The aim is to establish the biaxial strain in the (001) plane for which the density of RbAuSe (Cmcm) lies within 0.02 g/cm³ of 6.08 g/cm³. To this end, runs at several settings were made with PBEsol in Quantum ESPRESSO. It should be understood that results can be obtained solely at 0, +1.5, +3 and +4.5 %.

Starting at 0 %, one obtains 6.29 g/cm³. The next run uses +1.5 % and gives 6.18 g/cm³. This setting was chosen because the value so far was too high, and stretching a crystal usually lowers its density. A linear estimate from the last two results places the target near +2.9 %. The run is therefore made at +3 %, the closest setting available, and yields 6.07 g/cm³. This result agrees with the target of 6.08 g/cm³ within the tolerance, and the search ends after three runs.